**Screening of crystals of space group P3m1 that contain tin with respect to volume per atom**

Among 14 crystals of space group P3m1 that contain tin, the one with a volume per atom of 25.57 Å³, within 0.60 Å³, was sought. The volume per atom was calculated for one candidate at a time at the PBE level with VASP. The following table gives the known mean atomic mass for each candidate.

```
candidate  mean atomic mass (u)
Mg5SnN2                   33.53
Ge2Sn                     87.99
Mg3Sn3N                   63.29
Si2Sn                     58.29
Ge5Sn                     80.31
Ga2SnO2                   58.03
CdSnO2                    65.78
NbSnSe4                   87.92
MgSn2N2                   57.95
GeSn2                    103.35
Sn2PbO2                   95.32
Ga2SnO                    68.54
Sn2H3Br                   53.39
Ge2SnTe3                 107.80
```

Earlier results for crystals of space group P3m1 that contain tin show that those with a higher mean atomic mass mostly have a larger volume per atom. This trend was used to guide the choice of candidates.

The first candidate was MgSn2N2, for which a volume per atom of 19.10 Å³ was obtained.

A crystal with a higher mean atomic mass was required, since the result was too low. For Ge5Sn, with 80.31 u, the calculation yielded 26.00 Å³.

This crystal is therefore the one that was sought, and the search was ended.